The biaxial strain in the (10-10) plane at which ZnTe (wurtzite) attains a specified mean nearest-neighbour distance

For ZnTe (wurtzite), the question is which biaxial strain in the (10-10) plane yields a mean nearest-neighbour distance of 2.6021 Å, within 0.0020 Å. The answer is sought through vdW-DF3-opt1 calculations performed with Quantum ESPRESSO. Only the settings -2.4, -1.2, 0, +1.2 and +2.4 % are accessible to the calculations.

The run at 0 % returns 2.6342 Å. At this stage the result is too high. It is known that stretching a crystal usually moves its atoms apart. The search therefore moves to −2.4 %, where the value is 2.6027 Å. This meets the target within the tolerance. The search concludes after two runs.